ScAl3N4 (Pm-3m): pressure required for a given minimum optical phonon frequency

Task: find the pressure at which the minimum optical phonon frequency of ScAl3N4 (Pm-3m) reaches 256.6 cm⁻¹, within 0.9 cm⁻¹. Calculations use PBE in the unnamed plane-wave code. No settings other than 0, 4, 8 and 12 GPa can be run.

A first run at 0 GPa gives a value of 249.5 cm⁻¹. Setting 8 GPa was chosen next. The first run, at the end of the available range, had given a value below the target, which leaves only settings on one side. The run with 8 GPa gives 259.4 cm⁻¹. A straight line through the last two runs reaches the target at about 5.7 GPa. The nearest available setting, 4 GPa, gives 255.0 cm⁻¹. No available setting meets the target. Settings 4 GPa and 8 GPa are adjacent and bracket 256.6 cm⁻¹, yet both miss it by more than the tolerance. Closest result: 4 GPa, with 255.0 cm⁻¹. A straight line between the two results crosses the target near 5.5 GPa.

The runs described above are listed below in the order in which they were carried out.

| pressure (GPa) | min. optical phonon at Γ (cm⁻¹) |
|---|---|
| 0 | 249.5 |
| 8 | 259.4 |
| 4 | 255.0 |